# Search over thickness of a film with (11-20) faces for a target work function of Nb2MoCN2 (P-6m2)

The question is which thickness of a film with (11-20) faces brings the work function of Nb2MoCN2 (P-6m2) to 4.374 eV within 0.004 eV. It is answered by runs with rev-vdW-DF2 in CP2K 2026.2. The geometries come from an earlier relaxation with PBE. Runs are possible only at 4.4, 5.9, 7.4 and 8.9 Å.

The first run is at 5.9 Å and gives 4.342 eV. The result lies below the target. The direction is not yet known from a single run. A second run at 8.9 Å gives 4.386 eV. The target lies somewhere between the runs at 5.9 Å and 8.9 Å. Next comes a run at 7.4 Å, which gives 4.375 eV. This is within the tolerance. The search ends.